**Which of the indium-doped crystals that contain oxygen has the wanted change in volume per atom**

Among 11 indium-doped crystals that contain oxygen, which one has a change in volume per atom of 1.46 %, within 0.10 %? To answer this, we calculate the change in volume per atom with MACE-MPA-0 in MACE 0.3.16, one candidate after another.

We begin with known results. Earlier calculations provide the distance to the site's neighbours of each candidate, as listed below.

\begin{tabular}{lrrr}
\hline
candidate & crystal structure & defect & mean distance to neighbours (Å) \\
\hline
MgZn2O3 & Cm & In-doped, cell of 36 atoms & 2.094 \\
Ba2ZrTiO6 & Pmm2 & In-doped, cell of 40 atoms & 2.189 \\
Mg2SiGeO6 & R3 & In-doped, cell of 40 atoms & 2.132 \\
SnO2 & P4\_2/mnm & In-doped, +3\% biaxial strain in the (001) plane, cell of 24 atoms & 2.165 \\
ScTaPb2O6 & Amm2 & In-doped, cell of 40 atoms & 2.282 \\
HfTi2WO8 & Cmm2 & In-doped, cell of 24 atoms & 2.160 \\
GePbB2O6 & R-3 & In-doped, cell of 40 atoms & 2.384 \\
Zn2Sn3O8 & P6\_3mc & In-doped, cell of 26 atoms & 2.217 \\
CaSc2O4 & Cmcm & In-doped, cell of 42 atoms & 2.353 \\
HfSnO4 & Cmmm & In-doped, +3\% biaxial strain in the (001) plane, cell of 24 atoms & 2.200 \\
MgGa2O4 & Imma & In-doped, cell of 56 atoms & 2.066 \\
\hline
\end{tabular}

For indium-doped crystals that contain oxygen, earlier results indicate that the distance to the site's neighbours and the change in volume per atom tend to move in opposite directions. This informs which candidate to try.

The first candidate is In-doped CaSc2O4. Its change in volume per atom comes out as −0.22 %. Too low. We move to a smaller distance to the site's neighbours and select In-doped ScTaPb2O6, with 2.282 Å. There the value is −0.13 %. This is too low. The next candidate should have a smaller distance to the site's neighbours. We take In-doped HfSnO4, with a distance to the site's neighbours of 2.200 Å. It gives 0.87 %. A linear estimate from the last two results points to a distance to the site's neighbours near 2.152 Å. The closest candidate left is In-doped HfTi2WO8, with 2.160 Å. Its value is 2.59 %. A straight line through the last two results puts the target at a distance to the site's neighbours of about 2.186 Å. Of the remaining candidates, In-doped Ba2ZrTiO6 comes nearest, at 2.189 Å. It gives 1.50 %. This is the crystal we were looking for.